**Selecting a crystal from point defects in crystals that contain zinc by its change in volume per atom**

This part of the report searches 12 point defects in crystals that contain zinc for one with a change in volume per atom of 3.8 %, within 0.2 %, and the change in volume per atom of each candidate is calculated in turn with PBE+D3 in SIESTA.

The table below gives the distance to the site's neighbours for each candidate, taken from earlier calculations.

```
candidate	crystal structure	defect	mean distance to neighbours (Å)
ZnCd2SeS2	Imm2	10% In	2.590
Zn2SeS	R3m	25% P	2.333
MgZnO2	Cm	11.1% La, −2% biaxial strain in the (10-10) plane	2.266
Ba2ZnN2	Immm	10% C, −1% biaxial strain in the (100) plane	1.862
MgZn2CdO4	R3m	25% P	2.533
MgZn3O4	I-42m	Al-doped, cell of 32 atoms	1.826
LiZnP	half-Heusler	25% Ga	2.535
Zn2CdO3	P3m1	In-doped, cell of 36 atoms	2.097
Cu2ZnSnS4	I-4	12.5% Cl	2.595
MgZn5O6	P3m1	5.56% N	2.022
ZnHgS2	P3m1	12.5% Sb	2.691
ZnO	wurtzite	6.25% Al	1.821
```

For point defects in crystals that contain zinc, earlier results indicate that a larger distance to the site's neighbours usually goes together with a larger change in volume per atom. This helped in deciding which candidate to try.

The first candidate is ZnO with 6.25% Al, whose change in volume per atom comes out as -0.1 %. As this is too low, a crystal with a larger distance to the site's neighbours was needed, so MgZnO2 with 11.1% La (distance to the site's neighbours of 2.266 Å) came next and gave 3.2 %. A linear estimate from the last two results places the target near a distance to the site's neighbours of 2.347 Å. Among the candidates left, Zn2SeS with 25% P is closest at 2.333 Å, and its result is 0.1 %. Against the rule of thumb, Zn2SeS with 25% P moved the result further from the target, which shows that the distance to the site's neighbours alone does not decide the outcome, and the search goes on. Since the result is too low, I chose a crystal with a larger distance to the site's neighbours next, namely Cu2ZnSnS4 with 12.5% Cl (2.595 Å), and it gives 3.1 %. From a linear estimate based on the last two results, the target lies at a distance to the site's neighbours of about 2.656 Å. I therefore chose ZnHgS2 with 12.5% Sb, the nearest remaining candidate with 2.691 Å, which gives 3.8 %. This value is sufficiently close to the target, so this crystal is the one the search was aiming for.